Determination of the biaxial strain in its plane that gives CuSnO2 (single layer) a specified film height

For CuSnO2 (single layer), the biaxial strain in its plane is varied until the calculated film height equals 1.54 Å within 0.01 Å. All runs use PBEsol in Quantum ESPRESSO. Calculations are available only at the following settings: -1.5, -0.75, 0, +0.75 and +1.5 %.

At 0 %, the initial run gives 1.52 Å. Since the result falls short of the target and the direction is not yet known, a further run is made at +1.5 %, giving 1.47 Å. From a straight line through the previous two points, the target should be reached at roughly -0.60 %. The next run, at -0.75 %, gives 1.55 Å. This is within the tolerance of the target, and the search ends.